The task is to pick, from 13 crystals of space group Pmn2_1, one with an effective hole mass of 1.3 mₑ, allowing 0.1 mₑ either way. The effective hole mass of each candidate is calculated with r2SCAN in VASP 6.6.1, one at a time. Earlier calculations already give the band gap of each candidate, as listed in the following table.

| candidate | band gap (eV) |
|---|---|
| Zn2GaAgS4 | 2.17 |
| Cu2HgSiTe4 | 0.41 |
| LaY2AlO6 | 4.31 |
| Zr2SO3 | 1.47 |
| LaLu2AlO6 | 4.18 |
| In2SeS | 1.56 |
| SiGeO4 | 3.67 |
| AlSbAs2 | 0.92 |
| GaAlP2 | 1.89 |
| YTi2CuO6 | 0.77 |
| Bi2Se2IBr | 1.81 |
| In3AsP2 | 0.61 |
| Al2SbAs | 1.13 |

Among crystals of space group Pmn2_1, earlier results show that the effective hole mass is mostly larger when the band gap is larger. This guided which candidate we tried.

1. The calculation for Cu2HgSiTe4, the first candidate, gives 0.2 mₑ.
2. This is too low, so we next take a crystal with a larger band gap: In2SeS, whose band gap is 1.56 eV. It gives 0.6 mₑ.
3. Drawing a straight line through the last two results, we expect the target near a band gap of 3.57 eV. The closest remaining candidate is SiGeO4 (3.67 eV), which yields 1.3 mₑ.

This crystal fulfils the target of 1.3 mₑ. It is the one we were looking for, found after three runs.